To find the pressure at which the lattice parameter b of K2Sn2Se5 (C2/c) comes to 8.24 Å (within 0.03 Å), I did a series of PET-MAD-S 1.6 calculations with UPET 0.3.1. Runs are possible at 0, 1.5, 3 and 4.5 GPa and at no setting in between.

Starting at 3 GPa, the calculation gave 7.72 Å. With the current value too low, and given that pressure usually shortens the lattice parameters, the sensible next step was 0 GPa. It produced 8.23 Å. This lands close enough to the target of 8.24 Å, and the search ended after two runs.